Crystals of space group I4/mmm that contain copper: selection by density

This section searches 11 crystals of space group I4/mmm that contain copper for one with a density of 12.4 g/cm³ to within 0.2 g/cm³, calculating the density of each candidate in turn with SevenNet-l3i5 in SevenNet.

The mean atomic mass of each candidate is already known:

```
candidate    mean atomic mass (u)
Li4CuF5                        19
BaCu2As2                       83
Hf2Cu                         140
YAl8Cu4                        43
Cu2Pt2TeS3                     93
NaCuO                          34
CsCuO                          71
RbCuO                          55
KCuO                           40
LiCuO                          29
Sr2Cu3Br2O4                    54
```

In earlier results for crystals of space group I4/mmm that contain copper, mean atomic mass and density mostly rise together, with a higher mean atomic mass corresponding to a higher density. Candidates are chosen accordingly.

Run 1: KCuO, density 3.2 g/cm³. Below target, so the next choice is Hf2Cu, with a higher mean atomic mass of 140 u. It yields 12.4 g/cm³. This is within the tolerance of the target, so this crystal is the one sought.